This part of the data set looks for a crystal among 9 crystals of space group P-43m whose maximum zone-centre phonon frequency without LO shift is 162 cm⁻¹, to within 10 cm⁻¹. Candidates are calculated one after the other with MACE-MPA-0 in MACE.

The following table lists the candidates together with their bulk modulus, which earlier calculations had already provided.

| candidate | bulk modulus (GPa) |
|---|---|
| Nb2Cd3P4 | 82.6 |
| Mg4Cu4AsP3 | 77.8 |
| Zr3GeO8 | 230.2 |
| Nb2Cd3As4 | 58.8 |
| Nb2Cd3Sb4 | 57.1 |
| Ga3In5Pt4 | 84.2 |
| Cu3SbS4 | 63.9 |
| Al4AsP3 | 94.8 |
| Nb2Cd3Bi4 | 47.2 |

Earlier results for crystals of space group P-43m show that those with a higher bulk modulus mostly have a higher maximum zone-centre phonon frequency without LO shift, and this guided the choice of candidates.

1. The first candidate is Zr3GeO8, which gives 712 cm⁻¹.
2. The result is too high. A crystal with a lower bulk modulus is chosen next, namely Cu3SbS4, with 63.9 GPa, and the calculation gives 278 cm⁻¹.
3. That result is too high, so the next candidate is a crystal with a lower bulk modulus: Nb2Cd3Bi4, whose bulk modulus is 47.2 GPa. It gives 137 cm⁻¹.
4. Drawing a straight line through the two most recent results places the target near a bulk modulus of 50.2 GPa. The nearest remaining candidate is Nb2Cd3Sb4 (57.1 GPa), which yields 159 cm⁻¹.

The calculation for Nb2Cd3Sb4 gives 159 cm⁻¹, which meets the target, so the search ends here after four runs.